# Dependence of the volume per atom of Na2TaNbO6 (P4/mmm) on biaxial strain in the (001) plane

Calculations with PBE in VASP 6.6.1 are used to find the biaxial strain in the (001) plane at which the volume per atom of Na2TaNbO6 (P4/mmm) is 11.96 Å³, within 0.03 Å³. Calculations can be carried out only at -3, -2, -1 and 0 %.

The initial run is made at 0 % and yields 12.58 Å³. The current value is too high. It is known that stretching a crystal usually gives it more volume. The search therefore moves to -2 %, which yields 12.17 Å³. The straight line through the two most recent results meets the target at roughly -3.0 %. At -3 %, the nearest setting that can be used, the calculation gives 11.97 Å³. The result is within the tolerance, so the search is complete after three runs.